The task is to find the pressure that gives TaPt2Te6 (C2/m) a mean nearest-neighbour distance of 2.6915 Å. The result may differ from the target by 0.0010 Å. Each run uses r2SCAN+D3(BJ) in VASP. Calculations are available only at 0, 1.5, 3 and 4.5 GPa.

The first run is at 3 GPa. It gives 2.6988 Å.

At this point the value is too high. The relevant fact is that pressure usually brings the atoms closer together. This points to 4.5 GPa as the next setting. The run gives 2.6917 Å. That meets the target of 2.6915 Å. No further runs are needed.